Determination of the biaxial strain in the (001) plane at which Ta3Au (Pm-3n) reaches a specified volume per atom

At which biaxial strain in the (001) plane does the volume per atom of Ta3Au (Pm-3n) come to 17.097 Å³, to within 0.030 Å³? Calculations with LDA in SIESTA are used to answer this. Calculations are available only at the following settings: -0.75, 0, +0.75 and +1.5 %.

The first run, at -0.75 %, gives 16.748 Å³. So far the result is too low. It is known that stretching a crystal usually gives it more volume. The search therefore moves to +0.75 %, which yields 17.115 Å³.

The result is within the tolerance, so no further run is needed. In total, two runs were made. By interpolation between the results, the setting for exactly 17.097 Å³ is estimated at about +0.676 %.